At what biaxial strain in the (001) plane does the volume per atom of NbCrS4 (Cmmm) come to 18.817 Å³, within 0.020 Å³? Calculations with PET-OMat-S in UPET will settle this. The calculations are limited to a fixed set of settings, namely -2.25, -1.5, -0.75 and 0 %, and no values in between are available.

The first calculation is done at 0 %. It gives 19.269 Å³.

The value so far is too high. Since stretching a crystal usually gives it more volume, the next setting should lie on the side this indicates, and so we take -0.75 %, which gives 19.111 Å³.

From a linear estimate based on the last two runs, the target should lie near -2.15 %. The run at -2.25 %, as close as the settings allow, gives 18.823 Å³.

This result is within the tolerance, so the search is finished.

For reference, all of these runs are collected here in the order they were carried out.

```
strain (%)  volume per atom (Å³)
0                         19.269
-0.75                     19.111
-2.25                     18.823
```